Search over share of Te replaced by Se for a target lattice parameter a of BiSbTe3 (single layer)

At which share of Te replaced by Se does the lattice parameter a of BiSbTe3 (single layer) come to 4.206 Å, within 0.010 Å? Runs with PBE in VASP were made to find out. Runs were possible only at the following settings: 0, 33.3, 66.7, 83.3 and 100 %.

At 0 %, the first run gave 4.368 Å. With the first run already at the end of the available settings and its result too high, only one side was left to search. The run at 33.3 % followed and gave 4.290 Å.

A linear estimate from the last two runs put the target at about 69 %. The run was made at 66.7 %, the nearest available, and gave 4.208 Å. With this the target was reached within the tolerance. The search took three runs in total.